Using PBE in VASP, we searched for the thickness of a film with (11-20) faces that brings the band gap of Mg2AsI (R3m) to 1.33 eV, with a tolerance of 0.01 eV. Only the settings 4.5, 6.7, 8.9 and 11.2 Å were available for runs, and no values between them have been computed.

The first run, at 6.7 Å, gave 1.36 eV. That was higher than wanted, but one run could not show which way to go, so we probed at 8.9 Å as well and found 1.33 eV. The result matches the target of 1.33 eV within the tolerance, and with two runs made the search was finished.